**Locating the biaxial strain in the (0001) plane at which WMoSe4 (P-6m2) attains a required band gap**

The aim here is to find the biaxial strain in the (0001) plane for which WMoSe4 (P-6m2) has a band gap of 0.738 eV, to within 0.008 eV. Calculations were carried out with GPAW at the PBEsol level. Structural relaxation had been carried out with rev-vdW-DF2 before the present calculations. Runs are available at -2, -1, 0, +1 and +2 % and at no other settings.

We began at 0 %, which yields 0.850 eV.

The value is too high. A further run at +1 % was needed to determine the direction of the trend, and gives 0.822 eV.

The last step went in the right direction but not far enough, so the next run was made further on, at +2 %. It gives 0.742 eV.

This lies within the tolerance, and the search ends here.